# Searching among crystals of space group R-3m that contain platinum for a chosen density of states near the Fermi level

We want a crystal with a density of states near the Fermi level of 1.7 states/eV per atom, to within 0.1 states/eV per atom, from a list of 8 crystals of space group R-3m that contain platinum. The calculations, with SCAN in VASP, go one candidate at a time. The atomic positions and cell shapes come from an earlier relaxation with PBE, a different method from the one used for the values themselves. Each candidate comes with a known mean atomic mass, as listed here.

| candidate | mean atomic mass (u) |
|---|---|
| CuPt | 129.31 |
| Pd2Pt3 | 159.62 |
| PdPt4 | 177.35 |
| CoPtSi4 | 61.06 |
| NiPt | 126.89 |
| Co2PtRh | 103.96 |
| Fe4Ni2Pt | 76.55 |
| MgPtO2 | 62.85 |

The choice of candidates is guided by what earlier results show for crystals of space group R-3m that contain platinum: a higher mean atomic mass usually comes with a higher density of states near the Fermi level.

The calculation for MgPtO2, the first candidate, gives 0.8 states/eV per atom. Since the value falls short, the search moves to CuPt, whose mean atomic mass of 129.31 u is higher. It gives 0.5 states/eV per atom. Contrary to what the mean atomic mass suggested, CuPt takes the result further from the target. The rule of thumb has its limits, and we carry on. To bring the value up toward the target, we take PdPt4, with a higher mean atomic mass of 177.35 u. Its result is 1.7 states/eV per atom. This is close enough to the target of 1.7 states/eV per atom, so this crystal is the one the search was looking for, found after three runs.